This record follows a search for the biaxial strain in the (001) plane that brings the isotopically pure lattice thermal conductivity at 300 K of CaSe (rock salt) to 18.4 W/(m K), within 0.3 W/(m K). All runs used PBEsol in Quantum ESPRESSO. Keep in mind that runs exist for -1, 0, +1 and +2 % only.

Starting at +2 %, we obtain 12.5 W/(m K).

The first run was made at an extreme setting, and the result was below the target. Only one side of the range is left to try. With 0 % the value is 16.5 W/(m K).

Drawing a straight line through the last two results, we expect the target at about -0.9 %. The run at -1 %, the nearest setting we can use, gives 18.2 W/(m K).

The result lies within the tolerance, and no further runs are needed.

The runs described so far are summarised below, in the order in which they were made.

```
strain (%)  lattice thermal conductivity at 300 K, single isotopes (W/(m K))
2                                                                       12.5
0                                                                       16.5
-1                                                                      18.2
```